At which strain along [010] under uniaxial stress does the minimum direct gap of SnS (Cmcm) come to 1.597 eV, within 0.009 eV? I used TASK calculations in VASP 6.6.1 to find out. Before the calculations, the crystal structures had been relaxed with r2SCAN+rVV10. I can only run the calculation at the following settings: -1.6, -0.8, 0, +0.8 and +1.6 %.

At −1.6 %, the first run gives 1.483 eV. My first run used a setting at one end of the range, and its value came out too low. That leaves only the settings on one side, so I ran −0.8 % next. It gives 1.528 eV.

Drawing a straight line through the last two points puts the target at about +0.43 %. At +0.8 %, the closest available setting, the result is 1.624 eV. The linear estimate from the last two runs is about +0.35 %. I used 0 %, the nearest setting available, and it gives 1.593 eV. With this result the search is finished, after four runs in total.